In this example, runs with PBEsol in Quantum ESPRESSO 7.5 are made at different settings of pressure until the mean nearest-neighbour distance of GaB2AsN2 (P3m1) lies within 0.001 Å of 1.760 Å. The admissible settings are 0, 2.5, 5, 7.5 and 10 GPa, and no values between them are computed.

At 2.5 GPa, the starting point, the result is 1.767 Å. Result so far: too high. Physical basis for the next step: pressure usually brings the atoms closer together. Next setting: 5 GPa, giving 1.760 Å. The result lies within the tolerance of the target value, and the search stops after two runs.